For GaIn3P4 (P-43m), the mean nearest-neighbour distance depends on the strain along [110] under uniaxial stress. The search seeks a mean nearest-neighbour distance of 2.456 Å, within 0.001 Å. The calculations use UPET 0.3.1 with PET-OMat-S. Runs can be made at -3.6, -2.4, -1.2 and 0 % only.

At 0 %, the first result is 2.477 Å.

So far the value was too high. The search moved to −2.4 % because stretching a crystal usually moves its atoms apart. This run gave 2.463 Å.

A straight line through the last two runs reaches the target at about −3.6 %. The nearest available setting is −3.6 %. It gives 2.457 Å.

The value is within the tolerance of the target, so the search stopped.